### Finding the isotropic strain that gives Cu (fcc) a target volume per atom

I look for the isotropic strain that gives Cu (fcc) a volume per atom of 12.37 Å³, within 0.06 Å³. Method: r2SCAN, run in the unnamed plane-wave code. I have no settings other than 0, +2.57, +3.29 and +3.36 % to work with.

The first run, at 0 %, gives 11.46 Å³. The value so far is too low. Since a stretched lattice has more volume per atom, I moved to +2.57 %, which gave 12.37 Å³. This result is within the tolerance, so no further runs are needed.